The volume per atom of BN (zinc blende) should come to 5.806 Å³ (tolerance 0.010 Å³). The biaxial strain in the (001) plane is varied, and each setting is calculated with r2SCAN in GPAW. Calculations are limited to -2.4, -1.6, -0.8 and 0 %.

The first setting tried is 0 %, which gives 5.875 Å³. So far the value is too high. Known from physics: stretching a crystal usually gives it more volume. Next run uses -0.8 % and gives 5.801 Å³. This meets the target of 5.806 Å³. Search ends. Between the runs, the exact value of 5.806 Å³ would be hit at roughly -0.746 %.